This section searches for the pressure at which SnS2 (Fd-3m) has a band gap of 1.036 eV, within 0.006 eV. The runs use LDA in ABINIT. Before these calculations, the crystal structures had been relaxed with HSE06. No values are stored for settings other than 0, 1, 2 and 3 GPa.

At 3 GPa, the starting run gives 0.944 eV.

A first run at the edge of the range gave a value that was too low. Because settings remain on one side only, 1 GPa is tried next. It gives 1.032 eV.

Since this lies within the tolerance of the target, no further runs are needed.